# Finding the biaxial strain in the (001) plane that gives TiCoSb (half-Heusler) its wanted lattice thermal conductivity at 300 K

Calculations with PBEsol in VASP tell us at which biaxial strain in the (001) plane the lattice thermal conductivity at 300 K of TiCoSb (half-Heusler) equals 26.64 W/(m K) within 0.40 W/(m K). Only the settings -1.2, 0, +1.2 and +2.4 % are available for a run, and the search stays within them.

A first run at +2.4 % returns 19.51 W/(m K). The search starts at the end of the available range, but the value there is too low. As a result, every remaining candidate lies on one side, and 0 % comes next. It yields 24.54 W/(m K). From a straight line through the last two points, the target lies at about -1.0 %. The nearest setting, -1.2 %, gives 26.59 W/(m K). With 26.59 W/(m K) at -1.2 %, the result lies close enough to 26.64 W/(m K), and the search ends after three runs.